**Mean nearest-neighbour distance of ZnO (zinc blende) as a function of share of Zn replaced by La**

Aim: find the share of Zn replaced by La at which ZnO (zinc blende) has a mean nearest-neighbour distance of 1.97 Å, within 0.02 Å. Method: PBEsol, run in Quantum ESPRESSO 7.5. The available settings are 0, 25, 50, 75 and 100 %, and no others.

Starting at 50 %, the value comes out at 2.16 Å. That is too high, and one run does not show which way to go. A second run at 25 % gives 2.07 Å. Still short of the target, so the search continues in the same direction to 0 %, giving 1.97 Å. The result is within the tolerance. The search is complete after three runs.